Setting the minimum direct gap of Na3Li3Sb2 (P3m1) by varying the thickness of a film with (11-20) faces

At which thickness of a film with (11-20) faces does the minimum direct gap of Na3Li3Sb2 (P3m1) reach 0.68 eV, within 0.01 eV? Runs with PBE+D3 in CP2K answer this. Geometries come from a prior relaxation with PBE. The available settings are 5.1, 7.6, 10.1 and 12.7 Å. No other setting can be run.

The first run, at 10.1 Å, gives 0.70 eV. Too high, but the direction is not yet clear from a single run. A second run at 7.6 Å gives 0.67 eV. That result is within the tolerance, and the search stops after two runs.